# Looking through crystals of space group Imma for the right shear modulus

Which of these 12 crystals of space group Imma has a shear modulus of 59.9 GPa, within 2.0 GPa? I calculated the shear modulus one candidate at a time with SevenNet-0 in SevenNet. For each candidate, the formation energy from earlier calculations is as follows.

```
candidate  formation energy (eV/atom)
MnCo2Sn3                      −0.1009
WMoSi4                        −0.4941
YAlO3                         −3.3235
CoCu2S4                       −0.2106
Sn2BiSbO7                     −1.4669
LiCuPd                        −0.2565
Zr2CO                         −1.7139
BaZrTi2O7                     −3.0338
PtSnS4                        −0.3312
ScAlO3                        −3.2345
HfVW                          −0.1841
LaAlO3                        −3.3442
```

The choice leans on earlier results for crystals of space group Imma, where a higher formation energy has mostly meant a lower shear modulus.

I started with PtSnS4, which gives a shear modulus of 14.7 GPa.

The result is below the target, so the next candidate should have a lower formation energy. BaZrTi2O7 has −3.0338 eV/atom and comes out at 68.3 GPa.

Too high. Going to a higher formation energy, I picked Sn2BiSbO7 (−1.4669 eV/atom), which gives 65.5 GPa.

That's too high, so next is a crystal with a higher formation energy: WMoSi4, at −0.4941 eV/atom. It gives 59.6 GPa.

That matches the target of 59.9 GPa, and the search is done after four runs.